The shear modulus across crystals of space group R-3m that contain boron and the search for a chosen value

Among 13 crystals of space group R-3m that contain boron, the search is for a crystal with a shear modulus of 146.5 GPa, within 4.0 GPa, and the candidates are taken one by one and calculated with PBEsol using Quantum ESPRESSO 7.5. For each of the candidates, the formation energy is known from previous calculations, as summarised in the table that follows.

| candidate | formation energy (eV/atom) |
|---|---|
| Zr2VB6 | −0.902 |
| YPt3B | −0.746 |
| Zr2NbB6 | −0.989 |
| Zr2TaB6 | −0.973 |
| TaAl2B6 | −0.252 |
| B6Sb | 0.025 |
| TaMo2B6 | −0.478 |
| TiTa2B6 | −0.885 |
| Y2MgB6 | −0.432 |
| Ta2NbB6 | −0.739 |
| Zr2TiB6 | −1.060 |
| Hf2VB6 | −0.917 |
| Y2HfB6 | −0.750 |

Previous results for crystals of space group R-3m that contain boron suggest an opposing trend: where the formation energy is higher, the shear modulus is mostly lower, and the search draws on this. The first crystal calculated is Zr2TiB6, which gives 244.3 GPa. Since this is too high, a crystal with a higher formation energy is taken next: TaMo2B6, with a formation energy of −0.478 eV/atom, which gives 179.9 GPa. Drawing a straight line through the two most recent results places the target near a formation energy of −0.176 eV/atom, so TaAl2B6, the closest of those left at −0.252 eV/atom, is calculated next and yields 144.7 GPa. The search therefore ends with this crystal, which matches the target of 146.5 GPa after three runs.